Runs with GFN1-xTB in tblite 0.8.0 determine at which biaxial strain in the (001) plane the density of C (diamond) comes to 3.53 g/cm³, within 0.01 g/cm³. Calculations are available only at -2, -1, 0, +1 and +2 %.

A first run at -2 % gives 3.69 g/cm³. Because stretching a crystal usually lowers its density, a value that is too high points to the next setting, 0 %. It gives 3.58 g/cm³.

A straight line through the last two runs reaches the target at about +0.9 %. The nearest available setting, +1 %, gives 3.53 g/cm³. The result is within tolerance, which ends the search after three runs.